## Locating the strain along [010] under uniaxial stress that sets the effective hole mass of GaInO3 (Cm)

The question was at which strain along [010] under uniaxial stress the effective hole mass of GaInO3 (Cm) comes to 2.03 mₑ, within 0.01 mₑ. We answered it with PBE calculations in CP2K. The geometries come from an earlier relaxation with PBEsol. The calculations are limited to -1, 0, +1 and +2 %.

A first calculation at 0 % yielded 1.96 mₑ. The value was too low, but one run cannot show the direction. We therefore ran a second calculation at +1 % and obtained 1.99 mₑ. Drawing a straight line through the last two results gives about +2.3 % for the target. The closest setting available, +2 %, gave 2.03 mₑ. This lies within the tolerance of the target value. No further runs are needed.

The table that follows reports each run in the order of calculation.

```
strain (%)	hole mass (mₑ)
0	1.96
1	1.99
2	2.03
```